This search covers 12 crystals of four elements. The target is an effective hole mass of 0.80 mₑ, within 0.10 mₑ. We run GLLB-SC in GPAW 26.7.0 for one candidate at a time. Structure relaxation was a separate step. It used another method, PBE.

For each candidate, the band gap is known from earlier work. Here are the values.

\begin{tabular}{lr}
\hline
candidate & band gap (eV) \\
\hline
ZnCdHgTe3 (Cm) & 0.5 \\
MgZn3Si4N8 (P1) & 5.1 \\
AlInCu2Se4 (P-3m1) & 1.5 \\
YAl3Ga2N6 (P3m1) & 3.4 \\
MgZn2CdTe4 (Pm) & 1.7 \\
Y3ZnTlAs4 (P-43m) & 1.8 \\
ScPb2SbO6 (Imm2) & 4.9 \\
YScGa4N6 (Cm) & 4.2 \\
Li3TaTe4O12 (P1) & 4.9 \\
Sc4Ga3BN8 (Pm) & 3.3 \\
Ca2WMoO8 (C2) & 5.3 \\
Ge3TeSeS (P3m1) & 0.8 \\
\hline
\end{tabular}

Earlier results for crystals of four elements show a pattern. Those with a larger band gap mostly have a larger effective hole mass. This guides our choice.

1. The search begins with Li3TaTe4O12, which gives 2.99 mₑ.
2. The result is too high. Next comes a crystal with a smaller band gap. We take Y3ZnTlAs4 (1.8 eV) and get 0.74 mₑ.

This matches the target of 0.80 mₑ. The search ends here.